I searched for the strain along [11-20] under uniaxial stress at which the calculated mean nearest-neighbour distance of SiGe (wurtzite) equals 2.3996 Å within 0.0004 Å. All runs used Tersoff in LAMMPS 22 Jul 2025. Only a fixed set of settings could be run, namely -1.2, 0, +1.2 and +2.4 %.

A first run at +1.2 % resulted in 2.4006 Å.

The last result was too high, and because stretching a crystal usually moves its atoms apart, the following run used 0 %. It returned 2.3996 Å.

Since this value lies within the tolerance, no further runs were needed, and the search took two runs in total.